Sought: the strain along [010] under uniaxial stress that gives Si2CN4 (P2_1/m) a volume per atom of 8.94 Å³ ± 0.01 Å³. Method: PBEsol. Program: the unnamed code. Calculations are available only at -1, 0, +1 and +2 %.

The search begins at 0 % with a result of 9.00 Å³.

It is known that stretching a crystal usually gives it more volume. As the value so far is too high, the search continued with -1 %. The result was 8.94 Å³.

This is within the tolerance of the target, and the search ends.